A target Young's modulus among crystals of space group R-3

Which of 11 crystals of space group R-3 has a Young's modulus of 161.50 GPa, within 4.00 GPa? The Young's modulus is calculated with SevenNet-0 in SevenNet 0.13.0 for one candidate at a time. For each candidate, the formation energy is known from earlier calculations and is given below.

```json
[
  {"candidate": "La2AlGaO6", "formation energy (eV/atom)": -3.0240},
  {"candidate": "Ca3MgTe8", "formation energy (eV/atom)": -0.9137},
  {"candidate": "Li2NbOsO6", "formation energy (eV/atom)": -1.9179},
  {"candidate": "La2AlRuO6", "formation energy (eV/atom)": -2.6999},
  {"candidate": "La2AlInO6", "formation energy (eV/atom)": -2.8987},
  {"candidate": "Li2NbBiO6", "formation energy (eV/atom)": -1.8348},
  {"candidate": "Lu2YAlO6", "formation energy (eV/atom)": -3.3800},
  {"candidate": "Ba8ZrHfO12", "formation energy (eV/atom)": -2.8749},
  {"candidate": "CdSnO3", "formation energy (eV/atom)": -1.4733},
  {"candidate": "Cu2IrOsO6", "formation energy (eV/atom)": -0.6937},
  {"candidate": "Sr2TaBiO6", "formation energy (eV/atom)": -2.5830}
]
```

Within crystals of space group R-3, earlier results link a higher formation energy to a smaller value of Young's modulus in most cases. The candidates are chosen accordingly.

The search starts with Li2NbBiO6, whose Young's modulus comes out as 144.07 GPa. To raise the value, the next candidate is Li2NbOsO6, with a lower formation energy of -1.9179 eV/atom. Its result is 159.94 GPa. With this result the search for a crystal matching 161.50 GPa is complete.